## Screening crystals that contain lead by effective electron mass

rev-vdW-DF2 calculations in VASP are run on 15 crystals that contain lead, one at a time, until one shows an effective electron mass of 0.380 mₑ within 0.030 mₑ. Each candidate's band gap is already available from earlier calculations, as shown here.

| candidate | band gap (eV) |
|---|---|
| NbInPb2O6 (Pmm2) | 2.342 |
| CdPb3O4 (P4mm) | 1.331 |
| SnPbI2F2 (P4mm) | 1.573 |
| Zn3PbO4 (R3m) | 0.938 |
| Ge3PbTe2SeS (Pm) | 0.308 |
| SnPbCl4 (P2/m) | 2.152 |
| CuPbH12N2O6 (P-1) | 0.634 |
| PbCSNCl (P2_1/m) | 2.772 |
| SnPbTeS (Amm2) | 0.429 |
| MgPbSeS (P6_3mc) | 1.302 |
| Pb3P2O8 (R-3m) | 3.311 |
| ZnPbNCl (P3m1) | 1.349 |
| PbBi2Se4 (R-3m) | 0.299 |
| GePbI2Br2 (R-3m) | 1.309 |
| NbPb2BiO6 (Pmm2) | 1.370 |

Earlier calculations on crystals that contain lead show band gaps and effective electron masses rising mostly together: a larger band gap tends to come with a larger effective electron mass. The search relies on this. The first candidate is PbBi2Se4, with an effective electron mass of 0.126 mₑ. The value is too low. Moving to a larger band gap, we take GePbI2Br2, whose band gap is 1.309 eV, and obtain 0.444 mₑ. A straight line through the two latest results reaches the target at a band gap near 1.106 eV. Zn3PbO4 has the closest band gap of the remaining crystals, 0.938 eV, and yields 0.171 mₑ. Drawing a straight line through the last two points gives a band gap of about 1.222 eV for the target. MgPbSeS, with 1.302 eV, is the nearest remaining candidate and gives 0.380 mₑ. The result meets the target, so this crystal ends the search.